The question here is at which pressure the density of Na3In (I4/mmm) reaches 3.21 g/cm³, to within 0.04 g/cm³. We answer it with PBEsol calculations in GPAW. The set of possible runs is fixed: 0, 2, 4 and 6 GPa.

We start at 0 GPa, which gives 2.68 g/cm³.

So far the result is too low, and we know that pressure raises the density. That points to 4 GPa as the next setting. It gives 3.20 g/cm³.

This meets the target of 3.21 g/cm³ within the tolerance, so no further runs are needed.